At which share of P replaced by As does the density of GaP (zinc blende) reach 4.3 g/cm³, within 0.1 g/cm³? PBE calculations in Quantum ESPRESSO 7.5 are used to find out. Runs are restricted to 0, 25, 50, 75 and 100 %, with no intermediate settings possible.

A first calculation at 75 % returns 4.8 g/cm³.

The result is above the target. A run at 25 % shows which way to move, giving 4.3 g/cm³. That matches the target of 4.3 g/cm³ within the tolerance, and the search stops here.